We want the mean nearest-neighbour distance of WO3 (ReO3 type) to come to 1.908 Å, give or take 0.001 Å, by changing the biaxial strain in the (001) plane. Each run is a calculation with r2SCAN in VASP 6.6.1. Only the following settings are available for runs: -1, -0.5, 0, +0.5 and +1 %.

The first run, at 0 %, gives 1.904 Å. Our current result is too low. We know that stretching a crystal usually moves its atoms apart, and this tells us to move to +0.5 %. There the value is 1.908 Å. We have reached the target of 1.908 Å within the tolerance, which ends the search.